## A wanted electron affinity sought among films with (110) faces

The search concerns 13 films with (110) faces, of which one with an electron affinity of 2.653 eV (within 0.100 eV) is wanted. Each electron affinity is calculated separately with HSEsol in VASP. Prior to these calculations, the structures had been relaxed with PBEsol. The candidates are listed below together with their band gap, taken from earlier calculations.

| candidate | crystal structure | film | band gap (eV) |
|---|---|---|---|
| InTe(110) | C2/m | 8.3 Å | 0.867 |
| LaTaN2O(110) | Fmmm | 11.2 Å | 2.107 |
| LaTaO4(110) | C2/m | 7.7 Å | 5.710 |
| MgSiAs2(110) | I-42d | 10.5 Å | 1.542 |
| InAs(110) | – | 9 Å, As at the surface | 1.481 |
| Ga2BiAs(110) | – | 9 Å, As at the surface | 0.435 |
| Cd2Ge2BiAs3(110) | – | 8 Å, Bi at the surface | 0.848 |
| In2SbAs(110) | – | 9 Å, Sb at the surface | 1.243 |
| NaI(110) | rock salt | 9.0 Å | 4.252 |
| ScAlN2(110) | P4/mmm | 6.4 Å | 2.355 |
| BaTe(110) | rock salt | 19.7 Å | 1.859 |
| SiS2(110) | I-42d | 7.8 Å | 3.318 |
| Pb2SeS(110) | P4/mmm | 6.0 Å | 1.809 |

Earlier results for films with (110) faces indicate that a larger band gap mostly comes with a smaller electron affinity, and the candidates are chosen with this in mind.

The search starts with ScAlN2(110), giving 1.950 eV. The result falls short of the target, and a candidate with a smaller band gap is therefore chosen, namely In2SbAs(110) (1.243 eV). It yields 3.664 eV. A band gap of about 1.899 eV is estimated for the target by a straight line through the last two points. BaTe(110), with 1.859 eV, comes nearest and yields 2.617 eV. With this result, the search is concluded. This crystal meets the target.